For 12 films with (11-20) faces that contain phosphorus, the question is which one reaches an ionisation energy of 5.343 eV within 0.030 eV. One candidate after another is calculated with PBEsol, using Quantum ESPRESSO 7.5. Each candidate's band gap, from earlier calculations, appears in the table below.

```
candidate,crystal structure,film,band gap (eV)
AlInBiP(11-20),R3m,8.6 Å,0.8
Al2GaInP4(11-20),P3m1,9.8 Å,1.5
Al5AsP2N2(11-20),R3m,5.4 Å,0.5
AlGa2AsP2(11-20),P3m1,7.8 Å,1.1
AlIn3P4(11-20),P3m1,10.2 Å,1.5
AlInAsP(11-20),R3m,8.1 Å,1.2
Al2SbP(11-20),R3m,14.4 Å,0.3
MgZnPI(11-20),P3m1,8.5 Å,1.6
Al2AsP(11-20),R3m,13.8 Å,0.8
B10As2P3N5(11-20),–,"7 Å, As at the surface",0.2
AlGaIn3P5(11-20),R3m,6.1 Å,0.5
B5Sb2AsP2(11-20),R3m,3.4 Å,1.2
```

Previous results show a trend within films with (11-20) faces that contain phosphorus: a larger band gap mostly goes with a higher ionisation energy. The search uses this to choose.

For the first candidate, Al2GaInP4(11-20), the ionisation energy comes out as 5.512 eV. Too high a result leads to AlInAsP(11-20), a candidate with a smaller band gap (1.2 eV). The calculation gives 5.334 eV. This crystal is therefore the one sought, and the search ends.